### Search over strain along [100] under uniaxial stress for the target density of AlB3N4 (Pm)

At which strain along [100] under uniaxial stress does the density of AlB3N4 (Pm) reach 3.124 g/cm³, within 0.005 g/cm³? We answer this with rev-vdW-DF2 calculations in VASP 6.6.1. For this question, the workflow performs runs at -2, -1, 0, +1 and +2 % and at no intermediate setting.

The search begins at +2 %, with a result of 3.105 g/cm³. The current result is too low, and stretching a crystal usually lowers its density. The next run therefore uses 0 % and yields 3.147 g/cm³. A straight line through the last two runs reaches the target at about +1.1 %. The nearest available setting is +1 %, which gives 3.125 g/cm³. The target of 3.124 g/cm³ is met within the tolerance, so no further run is needed.

The table below lists all runs described above in the order in which they were made.

| strain (%) | density (g/cm³) |
|---|---|
| 2 | 3.105 |
| 0 | 3.147 |
| 1 | 3.125 |